**Mean nearest-neighbour distance of Zn4Cu4AsP3 (P-43m) as a function of biaxial strain in the (001) plane**

For Zn4Cu4AsP3 (P-43m), which biaxial strain in the (001) plane gives a mean nearest-neighbour distance of 2.4506 Å within 0.0020 Å? Calculations with PBE in the unnamed plane-wave code decide. The admissible settings are -3, -1.5, 0, +1.5 and +3 %, and no others.

Run 1 (0 %): 2.4623 Å. The value is too high. Given that stretching a crystal usually moves its atoms apart, the appropriate next setting is -3 %. The run with -3 % gives 2.4464 Å.

The target lies between the results at -3 % and 0 %, so -1.5 %, between them, is next. It gives 2.4544 Å. Between -3 % and -1.5 % there is no further setting, and the target of 2.4506 Å lies between their results. Neither result is within the tolerance. The best available is -1.5 %, which gives 2.4544 Å. Interpolating linearly gives an estimate of about -2.2 % for the target.